The aim was to find which of 12 crystals of space group R3m that contain phosphorus had a longitudinal speed of sound of 6.91 km/s, within 0.10 km/s. The longitudinal speed of sound was calculated for one candidate at a time with PET-MAD-S 1.6 in UPET.

Each candidate's mean nearest-neighbour distance, known from previous calculations, is shown in the table below.

| candidate | mean nearest-neighbour distance (Å) |
|---|---|
| Ga7AsP6 | 2.364 |
| Al3In2As3P2 | 2.464 |
| Ga5As2P3 | 2.381 |
| In5As3P2 | 2.590 |
| InBP2 | 2.127 |
| AlGa4As2P3 | 2.383 |
| AlIn6P7 | 2.511 |
| Al3B2AsP4 | 2.167 |
| TiWPC | 2.229 |
| InTlPN | 2.332 |
| AlGa3TlP5 | 2.383 |
| Al3B2As3P2 | 2.197 |

The candidates were ordered using earlier results for crystals of space group R3m that contain phosphorus: in those, a larger mean nearest-neighbour distance mostly meant a lower longitudinal speed of sound.

1. The first candidate was Al3B2AsP4, with a longitudinal speed of sound of 7.86 km/s.
2. This was too high, so a crystal with a larger mean nearest-neighbour distance came next: InTlPN, whose mean nearest-neighbour distance was 2.332 Å. It gave 4.14 km/s.
3. A linear estimate from the last two results pointed to a mean nearest-neighbour distance of about 2.209 Å. The nearest remaining candidate was Al3B2As3P2 (2.197 Å), which gave 6.95 km/s.

This one fell within the tolerance and was taken as the result of the search for 6.91 km/s.